The question is which of 13 crystals that contain indium reaches a band gap of 0.981 eV within 0.080 eV. Each candidate gets its own rVV10 calculation in VASP 6.6.1. The crystal structures were relaxed beforehand with r2SCAN, not with the method used here.

I already have the mean atomic mass for all candidates, as follows.

| candidate | mean atomic mass (u) |
|---|---|
| InSn3 (I-42d) | 117.7 |
| LiInO2 (I4_1/amd) | 38.4 |
| Al2GaIn2Sb5 (R3m) | 96.2 |
| LaInAg2Se2O2 (P4mm) | 82.4 |
| Ga2InP3 (I-4m2) | 57.9 |
| Al2GaIn2N5 (R3m) | 42.3 |
| Nb3In (Pm-3n) | 98.4 |
| InGaZnO4 (R3m) | 44.8 |
| MgGaInO4 (R3m) | 39.0 |
| InMoO4 (Cmmm) | 45.8 |
| Al2GaIn2P5 (R3m) | 50.8 |
| In2O3 (R-3c) | 55.5 |
| Ga2InAg3S6 (C2/m) | 64.2 |

Earlier results for crystals that contain indium show that those with a higher mean atomic mass mostly have a smaller band gap. I use this to guide the choice.

1. Starting with In2O3, I obtain a band gap of 1.078 eV.
2. The result is too high. Next is Ga2InP3, whose mean atomic mass is higher at 57.9 u, and it gives 1.007 eV.

This crystal meets the target within the tolerance, and I stopped after two runs.